## Tuning the strain normal to the plane of Sr2TiSnO6 (Fm-3m) by biaxial strain in the (001) plane

Question: at which biaxial strain in the (001) plane does the strain normal to the plane of Sr2TiSnO6 (Fm-3m) reach −0.558 %, within 0.100 %? Answered by calculations with PBEsol in GPAW 26.7.0. The admissible settings are -2, -1, +1 and +2 %, and no others.

At +2 %, the first run gives −1.115 %. It is known that a crystal that is stretched in a plane usually gets thinner across it. With the value too low, the search moves to −1 %, which gives 0.619 %.

A straight line through the last two runs reaches the target at about +1.0 %. The nearest available setting is +1 %, which gives −0.578 %. This is close enough to the target, and the search ends here after three runs.